The goal is the biaxial strain in its plane at which BiSb3Te6 (single layer) has an ionisation energy of 5.16 eV, to within 0.01 eV. Runs use PBE+D3(BJ) in CP2K. Runs are restricted to 0, +0.5, +1 and +1.5 %, and no other settings can be requested.

The search begins at +1.5 %, with a result of 5.19 eV. +1 % is tried next and gives 5.16 eV. It was the only direction left, because the first run used an extreme setting and its value was too high. With this result inside the tolerance, the search is complete.